The question was at which biaxial strain in its plane the effective hole mass of Hf2GeSnO6 (single layer) would be 1.475 mₑ, with a tolerance of 0.009 mₑ. It was answered by runs with SCAN in VASP. Structural relaxation had been carried out earlier with a different method, r2SCAN. Only the settings 0, +0.5, +1 and +1.5 % were open to calculation.

A first calculation at +1 % yielded 1.351 mₑ. Because the value was too low and the direction of change was not yet known, +1.5 % was tried next, with a result of 1.299 mₑ. From the last two runs, a linear estimate placed the target at roughly −0.19 %. The nearest setting available was 0 %, which gave 1.475 mₑ. This met the tolerance, and the search stopped after three runs.